Finding a crystal with a chosen band gap among crystals that contain phosphorus

Here we have 12 crystals that contain phosphorus, and we look for one with a band gap of 2.095 eV, within 0.050 eV. The band gap is calculated for one candidate at a time with PBE0@PBE in GPAW. Keep in mind that the structures were first relaxed with r2SCAN, and only then were the values calculated with another method. For every candidate, the mean atomic mass is known in advance:

| candidate | structure | mean atomic mass (u) |
|---|---|---|
| Ga2AsP | R3m | 61.34 |
| BaCd2P2 | P-3m1 | 84.82 |
| Mg3P2 | Pn-3m | 26.97 |
| Al2Ga2SbAs2P | C2 | 62.00 |
| BiPS4 | Cmcm | 61.37 |
| Ba2TlPCl2 | P-6m2 | 96.82 |
| AlGaIn2P4 | Pm | 56.28 |
| In2AsP | Cm | 83.88 |
| Al2PN | P-4m2 | 24.74 |
| B4PN3 | Cm | 14.53 |
| GaInAsP | Pmm2 | 72.61 |
| K4CdP2 | R-3m | 47.25 |

To choose well, we use what earlier results show for crystals that contain phosphorus, namely that a higher mean atomic mass mostly comes with a smaller band gap.

The first candidate is Ga2AsP, which gives 2.509 eV.

To bring the value down, we go to a crystal with a higher mean atomic mass: BaCd2P2, at 84.82 u. This gives 2.021 eV.

Following a straight line through the two latest results, we want a mean atomic mass near 81.26 u. In2AsP, with 83.88 u, is the closest one left. It gives 1.373 eV.

The value for In2AsP went the wrong way, even though its mean atomic mass suggested otherwise. So the mean atomic mass is not all that counts, and we continue. We are below the target, which points to a lower mean atomic mass. The next candidate is BiPS4, with a mean atomic mass of 61.37 u, and it gives 2.759 eV.

The linear estimate from the last two results is a mean atomic mass of about 72.15 u. Among those left, GaInAsP is nearest at 72.61 u, and its result is 1.615 eV.

With a straight line through the last two results, the target should be at a mean atomic mass of about 67.89 u. Nearest to that among the rest is Al2Ga2SbAs2P, at 62.00 u, which gives 2.076 eV.

We have found our crystal, so the search is finished.